The pressure is varied until the volume per atom of BaZrAl2O6 (P2_1/m) lies within 0.04 Å³ of 13.07 Å³. The volume per atom is obtained with rigid-ion Morse in LAMMPS. Only the settings 0, 1.5, 3 and 6 GPa are available for calculation.

The first run, at 6 GPa, gives 12.46 Å³. The last result was too low. The relevant physical fact is that pressure lowers the volume per atom. Accordingly, 1.5 GPa was chosen next. This run gave 13.08 Å³.

The deviation from 13.07 Å³ is within the tolerance. In total, the search took two runs. An interpolation between the runs gives about 1.57 GPa for exactly 13.07 Å³.